Adjusting share of Si replaced by Pb to reach a set gap between filled and empty levels for Si3N4 (P6_3/m)

At which share of Si replaced by Pb does the gap between filled and empty levels of Si3N4 (P6_3/m) come to 5.9 eV, within 0.1 eV? This is determined by calculations with HSE06 in VASP. The available settings are limited to 0, 4.17, 8.33 and 16.67 %, and no runs are possible in between.

The initial calculation is made at 16.67 % and returns 3.2 eV. With 4.17 %, the next run gives 4.3 eV. This follows from the first run, which used the outermost setting and returned a value that was too low, so only one side of the range was left to search. The value moved toward the target without reaching it. A run further on, at 0 %, yields 5.8 eV. This agrees with the target within tolerance, which ends the search.